For Mg3Al2N4 (C2/c) I look for the biaxial strain in the (100) plane that brings the volume per atom to 11.280 Å³ within 0.020 Å³. The runs are SevenNet-0 calculations done in SevenNet. Only the settings 0, +1, +2 and +3 % are open to calculation.

A first calculation at +3 % yields 11.336 Å³. The value so far is too high. Since stretching a crystal usually gives it more volume, I move to +1 %, which gives 11.157 Å³. A straight line through the last two runs reaches the target at about +2.4 %. The nearest setting available is +2 %, which gives 11.244 Å³. I end the search without a match. Between +2 % and +3 %, two neighbouring settings, the result passes 11.280 Å³, yet both fall outside the tolerance. Of the two, +2 % comes closest with 11.244 Å³. Interpolating linearly, I place the target at about +2.4 %.

All runs mentioned above appear in the following table in the order of their making.

| strain (%) | volume per atom (Å³) |
|---|---|
| 3 | 11.336 |
| 1 | 11.157 |
| 2 | 11.244 |